A target band gap among crystals that contain indium

We look for a band gap of 1.085 eV, to within 0.100 eV, among 11 crystals that contain indium, calculating the candidates one by one with HSE06 in the unnamed plane-wave code. The calculations start from structures that had already been relaxed with PBE. The table below lists the known mean atomic mass of each candidate.

| candidate | mean atomic mass (u) |
|---|---|
| In2GeTe2S2 (I-4m2) | 88.8 |
| Al3InO6 (R-3) | 29.2 |
| Ga3In2N5 (C2) | 50.9 |
| GaIn4Bi5 (R3m) | 157.4 |
| AlGaIn2S6 (P-6m2) | 51.9 |
| MnIn2O4 (spinel) | 49.8 |
| In2Te3 (Imm2) | 122.5 |
| InAs (wurtzite) | 94.9 |
| In6Sb3As2P (P31m) | 102.9 |
| KInP2S7 (C2) | 40.0 |
| YAlIn2N4 (Pmm2) | 50.2 |

Among crystals that contain indium, a higher mean atomic mass has mostly gone together with a smaller band gap in earlier results. This helps us decide which candidate to try.

InAs goes first, with a band gap of 0.177 eV. Too low, so we move to a lower mean atomic mass and try In2GeTe2S2 (88.8 u). Its result is 0.000 eV. With In2GeTe2S2, the result went away from the target, contrary to the rule of thumb. Clearly the mean atomic mass is not the whole story, but we continue. To bring the result up, we choose AlGaIn2S6, whose mean atomic mass is lower at 51.9 u. The calculation gives 1.100 eV. With this result inside the tolerance, the search has found its crystal after three runs.